Controlling the strain normal to the plane of ZnCdSeS (P3m1) with the biaxial strain in the (0001) plane

For ZnCdSeS (P3m1), we look for the biaxial strain in the (0001) plane that brings the strain normal to the plane to 0.6 %, allowing a tolerance of 0.2 %. Each run is a Stillinger-Weber calculation in LAMMPS. Calculations can be run only at the settings -2.4, -1.2, +1.2 and +2.4 %.

We begin at +1.2 %, which gives -0.7 %. The result is too low. Physics helps with the next choice here: a crystal that is stretched in a plane usually gets thinner across it. Following this, we move to -2.4 %, which gives 1.5 %.

Fitting a straight line to the last two points, we expect the target at roughly -0.9 %. The closest available choice, -1.2 %, yields 0.7 %. The result is within the tolerance of the target value, so no further runs are needed. In total the search took three runs.